# A target Young's modulus among crystals of two elements

There are 11 crystals of two elements to choose from. We look for one with a Young's modulus of 62 GPa, within 7 GPa, calculating one candidate at a time with MACE-MPA-0 in MACE 0.3.16. The volume per atom of each candidate has been calculated before. The table that follows reports these results.

| candidate | volume per atom (Å³) |
|---|---|
| Hf3Pt (Pm-3n) | 19.682 |
| Zr3Al (Cu3Au type) | 20.992 |
| LuIn3 (Cu3Au type) | 24.299 |
| Bi2O5 (Cmmm) | 17.920 |
| AlNi (P4/mmm) | 12.002 |
| V7Cu (I4/mmm) | 13.103 |
| LaGa3 (Cu3Au type) | 22.323 |
| ZrCo2 (cubic Laves) | 13.888 |
| GaN (wurtzite) | 11.675 |
| FeNi2 (Cmcm) | 11.302 |
| Fe3Pd5 (Pm) | 14.457 |

Among crystals of two elements, a larger volume per atom has in earlier results mostly gone together with a lower Young's modulus. The search draws on this tendency.

For V7Cu, the first candidate, the calculation yields 126 GPa. This is too high, so a crystal with a larger volume per atom comes next. It is Bi2O5, with a volume per atom of 17.920 Å³, and it gives 56 GPa. The result falls within the tolerance around the target. This crystal is therefore the one looked for, found after two runs.